Finding a crystal with a target density among crystals of space group P3m1

Here the search is over 13 crystals of space group P3m1 for a density of 8.59 g/cm³, allowing 0.10 g/cm³. The calculations are done one at a time with PBE+D3(BJ) in VASP.

As a guide, the mean atomic mass of all candidates is listed here.

| candidate | mean atomic mass (u) |
|---|---|
| V2Mo2SeS7 | 49.76 |
| ZrHf2TeS5 | 81.79 |
| SiPbAs2 | 96.28 |
| LiSbO2 | 40.17 |
| Ga3InTeSeS2 | 74.33 |
| Zn2TeSe | 84.33 |
| YAuS2 | 87.50 |
| W2Mo2Se5S3 | 87.55 |
| V2W2TeSe7 | 95.83 |
| VReTeS3 | 76.82 |
| As8Se3S | 72.36 |
| Re2W2TeSe7 | 118.37 |
| WMoTeSe3 | 107.38 |

In crystals of space group P3m1, the mean atomic mass and density have tended to move together in earlier results: a higher mean atomic mass mostly means a higher density. That guides the search. Starting with W2Mo2Se5S3, the calculated density is 7.72 g/cm³. This is too low. Going to a higher mean atomic mass leads to SiPbAs2, at 96.28 u, which gives 5.64 g/cm³. The result for SiPbAs2 moved away from the target, against the rule of thumb, so the mean atomic mass is not the only thing that matters here. Since the result is too low, I moved to a crystal with a higher mean atomic mass, namely Re2W2TeSe7 (118.37 u), which gives 9.66 g/cm³. The linear estimate from the last two results is a mean atomic mass of roughly 112.49 u. WMoTeSe3, with 107.38 u, is the closest of those left, and its result is 8.55 g/cm³. With this result the crystal counts as a match for 8.59 g/cm³, and no further candidates need to be checked.